I want to find, among 10 crystals that contain aluminium, one with a band gap of 1.33 eV, within 0.06 eV. I compute the candidates one after another with PBE in VASP.

For each candidate the formation energy is available from earlier calculations and is listed here.

```
candidate           formation energy (eV/atom)
Al4AsP3 (P-43m)                         −0.590
AlGaO3 (R3m)                            −2.390
AlGaPN (Pm)                             −0.432
Al8In2As5P5 (Cm)                        −0.479
Ti2VAlO8 (I-4)                          −2.672
Al6Cd4SO12 (I-43m)                      −2.342
AlGa4N5 (I-4m2)                         −0.646
TaAlO4 (I4_1md)                         −2.898
Ta3Al3N8 (R-3m)                         −1.029
TiAlRuBiO6 (R3)                         −1.932
```

I guide the choice by a trend seen in earlier results for crystals that contain aluminium: those with a higher formation energy mostly have a smaller band gap.

I start with AlGaO3. Its band gap comes out as 2.81 eV.

With the result above the target, I go to a higher formation energy and calculate AlGa4N5 (−0.646 eV/atom). It gives 1.94 eV.

The last value is too high. I continue with AlGaPN, whose formation energy of −0.432 eV/atom is higher, and get 0.00 eV.

A straight line through the last two results puts the target at a formation energy of about −0.579 eV/atom. Among the remaining candidates, Al4AsP3 comes nearest (−0.590 eV/atom). It gives 1.31 eV.

At 1.31 eV, Al4AsP3 meets the target of 1.33 eV. I needed four runs.